## How the biaxial strain in the (11-20) plane is chosen to give Ge3N4 (P31c) a wanted band gap

Here it is shown how the biaxial strain in the (11-20) plane can be found at which the band gap of Ge3N4 (P31c) equals 2.418 eV to within 0.020 eV. Each run is a calculation with PBE+D3(BJ) in CP2K 2026.2. The crystal structures used here had been relaxed beforehand with a different method, PBEsol. The choice of settings is limited, since a run can be set up only at -1.5, 0, +1.5 and +3 %.

A value of 2.333 eV is found in the first run, which is made at 0 %.
Since the value is too low and the right direction is not yet known, a second run is made at +3 %. This gives 1.938 eV.
Since the last step went the wrong way, a setting on the other side is tried next: -1.5 %. This gives 2.432 eV.
The result is close enough to the target, 2.418 eV, and no further runs are needed. In total, three runs were made.